This entry finds the biaxial strain in the plane normal to [001] at which the volume per atom of Al2O3 (corundum) reaches 8.52 Å³, within 0.02 Å³. Calculations with PBE in the unnamed code supply each value. Only the settings -2.25, -1.5, -0.75 and 0 % are available for this search.

A first run at 0 % returns 8.76 Å³. The value so far is too high. Since stretching a crystal usually gives it more volume, the search moves to -1.5 %, which gives 8.56 Å³. Continuing the same way, the search tries -2.25 %, which yields 8.46 Å³. No available setting meets the target of 8.52 Å³. It lies between the results for the neighbouring settings -2.25 % and -1.5 %, neither of which comes close enough. The nearer one, -1.5 %, gives 8.56 Å³, and linear interpolation places the target near -1.80 %.

All runs appear below in the sequence in which they were carried out.

```
strain (%)  volume per atom (Å³)
0                           8.76
-1.5                        8.56
-2.25                       8.46
```